Finding the biaxial strain in the (0001) plane that gives Ti3Nb3Al2C4 (P-3m1) the wanted mean nearest-neighbour distance

I want to know at which biaxial strain in the (0001) plane the mean nearest-neighbour distance of Ti3Nb3Al2C4 (P-3m1) comes to 2.2598 Å, within 0.0010 Å. To find out, I run PET-OMAD-S calculations in UPET. For this question, I am limited to -1, 0, +1 and +2 %.

At 0 % the calculation gives 2.2532 Å.

My result is too low at this point. Since stretching a crystal usually moves its atoms apart, the next setting should be +1 %. It gives 2.2601 Å.

This result lies within the tolerance of the target value, so no further run is needed.

Interpolating between the runs, I would reach exactly 2.2598 Å at about +0.96 %.